A crystal with a chosen minimum direct gap from among crystals that contain sulfur

This search covers 11 crystals that contain sulfur and targets a minimum direct gap of 2.90 eV within 0.10 eV. The minimum direct gap is calculated for each candidate in turn, with PBE+D3 in CP2K 2026.2.

The table below lists the formation energy for every candidate, taken from earlier calculations.

```
candidate    structure  formation energy (eV/atom)
Ca5S4O          I4/mmm                       −2.35
Zn5SnS6           P3m1                       −0.78
Zn5PbS6           P3m1                       −0.80
CuAg2TeS3I          Cm                       −0.19
Hg3Bi2S2Cl8       C2/m                       −0.81
ZnAl2S4            I-4                       −1.17
Zn3Bi2S2Cl8       C2/m                       −0.97
Sn4SeS7           P3m1                       −0.42
In2SeS             R3m                       −0.59
MgS          rock salt                       −1.54
P4S3O3              C2                       −0.77
```

Among crystals that contain sulfur, a higher formation energy has mostly gone with a smaller minimum direct gap in earlier results. We use this to pick candidates.

1. We start with Zn5SnS6, which gives 0.89 eV.
2. The result is below the target. Next is MgS, with a lower formation energy of −1.54 eV/atom, giving 3.72 eV.
3. A linear estimate from the last two points suggests a formation energy near −1.32 eV/atom. Of those left, ZnAl2S4, at −1.17 eV/atom, comes closest and yields 3.29 eV.
4. A straight line through the last two results puts the target at a formation energy of about −0.83 eV/atom. The closest remaining candidate is Hg3Bi2S2Cl8 (−0.81 eV/atom), which gives 2.85 eV.

This crystal fits the search, and no further candidates need to be checked.